PBE+D3(BJ) calculations in GPAW 26.7.0, done one candidate at a time, are used to find which of 16 crystals that contain oxygen has a band gap within 0.10 eV of 0.45 eV. From earlier calculations we already know the formation energy of every candidate, as the following table shows.

| candidate | structure | formation energy (eV/atom) |
|---|---|---|
| Hg2SiO4 | Fddd | -1.3673 |
| CoAg2GeO4 | P-3m1 | -0.8210 |
| ScAlO3 | P3m1 | -3.1519 |
| ZrPbI2O2 | P4mm | -1.9135 |
| AlAuO2 | P4/mmm | -1.0509 |
| ZrO2 | CdI2 type | -3.2445 |
| NaAlSeO | Pmm2 | -1.2219 |
| FeCoO4 | P2/m | -0.9753 |
| VBrClO | Imm2 | -1.5547 |
| HfWO4 | P-6m2 | -2.2044 |
| CdSnO2 | P2_1/m | -1.1304 |
| CdPbO2 | P2_1/m | -0.9260 |
| Ag2TeO4 | Fddd | -0.4795 |
| TaNbMo2O11 | R3m | -2.3260 |
| ZrGe2SnO8 | Pmm2 | -1.9230 |
| LuBiO3 | P3m1 | -2.3222 |

Among crystals that contain oxygen, a higher formation energy has mostly gone with a smaller band gap in earlier results. This guides which candidate to try next. The search begins with Ag2TeO4, for which the band gap is 0.00 eV. This is too low, so we move to a crystal with a lower formation energy: CoAg2GeO4, with -0.8210 eV/atom. It gives 0.00 eV. The value is too low. CdSnO2, whose formation energy is lower at -1.1304 eV/atom, comes next and gives 0.47 eV. With this result inside the tolerance, the search stops here, after three runs.